Among 11 crystals of space group P1, we want one with a formation energy of -0.202 eV/atom, accepting a deviation of up to 0.050 eV/atom. The candidates are run one by one with PBE in VASP 6.6.1.

Below are the values of mean nearest-neighbour distance for all candidates, as obtained in earlier calculations.

```
candidate        mean nearest-neighbour distance (Å)
Ga5Sb3AsP                                       2.51
Zn4SiGeSn2N8                                    1.91
Ge2Sb2Te5                                       2.86
Li2AsPSe4                                       2.43
ZrSi2GeN4O2                                     1.73
Ga6AsP4N                                        2.22
Mg3Zn3Hg2Se4S4                                  2.44
RbKIn2B2P4H2O18                                 1.58
Hf2Sn2TeSe4S3                                   2.48
ZrWS4                                           2.30
Ta3Nb3P2N4                                      2.28
```

We let earlier results guide the search. For crystals of space group P1, those with a larger mean nearest-neighbour distance have mostly shown a higher formation energy. A first run for Hf2Sn2TeSe4S3 yields -0.634 eV/atom. The result is below the target, which points to a crystal with a larger mean nearest-neighbour distance. Next is Ge2Sb2Te5 (2.86 Å), giving -0.076 eV/atom. The target lies lower, so we went to a crystal with a smaller mean nearest-neighbour distance: Ga5Sb3AsP, at 2.51 Å, which gives -0.227 eV/atom. This crystal meets the target within the tolerance, so no further candidates were needed after three runs.